### Finding the thickness of a hydrogen-capped film with (0001) faces that gives C (P6_3/mmc) the wanted electron affinity

The question here is at which thickness of a hydrogen-capped film with (0001) faces the electron affinity of C (P6_3/mmc) reaches 0.433 eV, within 0.004 eV. Calculations with r2SCAN+D3(BJ) in GPAW are used to answer it. Structural relaxation was done in advance with PBEsol, and these calculations start from the relaxed structures. Only the settings 6.2, 8.3, 10.4 and 12.5 Å can be used for the calculations.

The first run, at 10.4 Å, gives 0.441 eV.

The value is above the target. With only one run it is not yet clear which direction lowers it, so the next run is at 12.5 Å, which gives 0.432 eV. This meets the tolerance, and no further runs are needed.